Finding the strain along [010] under uniaxial stress that gives Ta2O5 (Cmmm) the wanted minimum direct gap

We look for the strain along [010] under uniaxial stress at which Ta2O5 (Cmmm) has a minimum direct gap of 2.79 eV, within 0.01 eV, and run PW91 calculations in SIESTA to find it. We pick the answer from 0, +0.8, +1.6 and +2.4 %, because those are the only settings we can run.

At +0.8 %, the first calculation yields 2.76 eV.
Since the value is too low and one point gives no direction, we add a run at +1.6 %, which yields 2.79 eV.
This lies within the tolerance, so the search stops here after two runs.